### Progress on finding the biaxial strain in the (001) plane that gives Au3PdSn2 (C2/m) the wanted mean nearest-neighbour distance

For Au3PdSn2 (C2/m) we set out to find the biaxial strain in the (001) plane at which its mean nearest-neighbour distance reaches 2.7690 Å, within 0.0020 Å, by calculation with PBE in VASP. Only the settings -0.75, 0, +0.75 and +1.5 % were available for runs, and no values between them have been computed.

The search opened with a run at 0 %, which gave 2.7726 Å.

Since stretching a crystal usually moves its atoms apart, and the value found so far was too high, the search shifted to -0.75 %, where the result was 2.7635 Å.

The search ended without a setting that meets the tolerance. The target of 2.7690 Å lies between the results for the neighbouring settings -0.75 % and 0 %, but neither comes close enough, and the nearer of the two is 0 % with 2.7726 Å. A straight line between the two results reaches the target at about -0.30 %.